## Finding a target density among crystals that contain germanium

Our goal is a density of 7.2 g/cm³, within 0.2 g/cm³, among 11 crystals that contain germanium. We run PBEsol in VASP on one candidate at a time. We already know the mean atomic mass of all candidates. Here it is:

| candidate | structure | mean atomic mass (u) |
|---|---|---|
| SiGe5Sn2 | Pm | 78.58 |
| TiCo6Si2Ge4 | P-6m2 | 57.55 |
| EuZnGe | Immm | 96.66 |
| Mg4SiGeSn2N8 | P1 | 34.21 |
| BaAg2GeSe3S | Cm | 86.83 |
| CoRuSiGe | P2_1 | 65.18 |
| Mg3Zn2GeO6 | P1 | 31.02 |
| V3Ge | Pm-3n | 56.36 |
| EuIn2Ge2 | P4mm | 105.37 |
| WSiGe | Cm | 94.85 |
| Si3Ge2SnN8 | Cc | 32.88 |

Within crystals that contain germanium, earlier results link the two properties. Crystals with a higher mean atomic mass mostly have a higher density, and we pick the next candidate with this in mind.

1. We start with Si3Ge2SnN8, which gives 4.5 g/cm³.
2. Since the result is too low, the next candidate should have a higher mean atomic mass. We take CoRuSiGe (65.18 u) and get 8.6 g/cm³.
3. Fitting a straight line to the last two results gives a mean atomic mass of about 54.15 u. The best match left is V3Ge (56.36 u), which comes out at 7.2 g/cm³.

That matches the target within the tolerance, and the search ends with this crystal.